We search for the pressure that brings the lattice parameter a of MgAu (CsCl type) to 3.1324 Å, within 0.0070 Å, using PET-MAD-S 1.6 calculations in UPET. Calculations are available only at 0, 5, 10 and 15 GPa.

A first run at 0 GPa gives 3.2786 Å. Because pressure usually shortens the lattice parameters, a value that is too high points to the next setting, 5 GPa. It gives 3.2172 Å. The last two runs, joined by a straight line, point to about 11.9 GPa. The nearest setting, 10 GPa, gives 3.1706 Å. A straight line through the two latest results meets the target near 14.1 GPa, so 15 GPa is run next. It gives 3.1323 Å. The result meets the target of 3.1324 Å within tolerance, so the search stops here, after four runs.